Question: which of the 11 crystals of space group I-4m2 has a maximum zone-centre phonon frequency without LO shift of 426.54 cm⁻¹, within 4.00 cm⁻¹? The maximum zone-centre phonon frequency without LO shift is calculated with Stillinger-Weber in LAMMPS, one candidate at a time. Earlier calculations give the following values of bulk modulus for the candidates.

```
candidate	bulk modulus (GPa)
Cd7Se2S5	58.8
Hg3SeS2	62.2
CdHg4Te5	42.4
Zn7Se2S5	82.0
ZnHg6S7	71.0
Hg7Se2S5	63.1
Cd5TeSe2S2	53.1
Hg5SeS4	64.6
Zn5Se4S	70.2
Hg5Se4S	54.5
ZnHg2S3	74.6
```

Trend for crystals of space group I-4m2 from earlier results: higher bulk modulus, mostly higher maximum zone-centre phonon frequency without LO shift. The candidates are chosen accordingly.

The first candidate is Hg7Se2S5. Its maximum zone-centre phonon frequency without LO shift: 345.96 cm⁻¹. Too low, so a crystal with a higher bulk modulus is next: ZnHg6S7, with bulk modulus 71.0 GPa. It gives 427.36 cm⁻¹. This crystal is the one sought, and the search ends.